From a pool of 15 point defects in crystals that contain molybdenum, one candidate at a time is calculated with rVV10 in the unnamed plane-wave code, with the goal of finding a substitution energy of 5.41 eV to within 0.20 eV.

The change in volume per atom of each candidate, known from earlier calculations, is listed below.

<table>
<tr><th>candidate</th><th>crystal structure</th><th>defect</th><th>change in volume (%)</th></tr>
<tr><td>WMo3Te8</td><td>Pmm2</td><td>I-doped, cell of 24 atoms</td><td>0.132</td></tr>
<tr><td>Ta2MoTe2Se4</td><td>P3m1</td><td>Sb-doped, cell of 36 atoms</td><td>-0.388</td></tr>
<tr><td>WMoSn2S8</td><td>Pmm2</td><td>Al-doped, cell of 24 atoms</td><td>-0.965</td></tr>
<tr><td>WMoTeSe3</td><td>Cm</td><td>Sb-doped, cell of 24 atoms</td><td>1.013</td></tr>
<tr><td>WMo3Te4S4</td><td>P3m1</td><td>P-doped, cell of 48 atoms</td><td>-0.264</td></tr>
<tr><td>W3MoTe4Se4</td><td>Pm</td><td>Sb-doped, cell of 24 atoms</td><td>2.638</td></tr>
<tr><td>MoS2</td><td>R3m</td><td>Bi-doped, cell of 36 atoms</td><td>3.836</td></tr>
<tr><td>W2Mo2Te7Se</td><td>Pm</td><td>Sb-doped, cell of 24 atoms</td><td>-1.275</td></tr>
<tr><td>WMoTe4</td><td>P-3m1</td><td>Sb-doped, cell of 36 atoms</td><td>-0.606</td></tr>
<tr><td>MoO3</td><td>P2_1/m</td><td>N-doped, cell of 32 atoms</td><td>0.325</td></tr>
<tr><td>WMo3Te6Se2</td><td>Imm2</td><td>P-doped, cell of 24 atoms</td><td>-0.705</td></tr>
<tr><td>WMoO6</td><td>Pm</td><td>V-doped, cell of 32 atoms</td><td>-0.607</td></tr>
<tr><td>MoTeSe</td><td>P-6m2</td><td>Bi-doped, cell of 24 atoms</td><td>0.111</td></tr>
<tr><td>TaMo4Se10</td><td>P1</td><td>W-doped, cell of 30 atoms</td><td>-0.050</td></tr>
<tr><td>W3MoTeSe7</td><td>Cm</td><td>Sb-doped, cell of 24 atoms</td><td>4.224</td></tr>
</table>

The choice of candidates is guided by the observation, from earlier results for point defects in crystals that contain molybdenum, that a larger change in volume per atom tends to coincide with a higher substitution energy. For the first candidate, V-doped WMoO6, the calculated substitution energy is 1.58 eV. As this falls short of the target, a crystal with a larger change in volume per atom is chosen next: Bi-doped MoS2, with 3.836 %, which gives 5.35 eV. This crystal therefore meets the criterion of 5.41 eV, and the search concludes after two runs.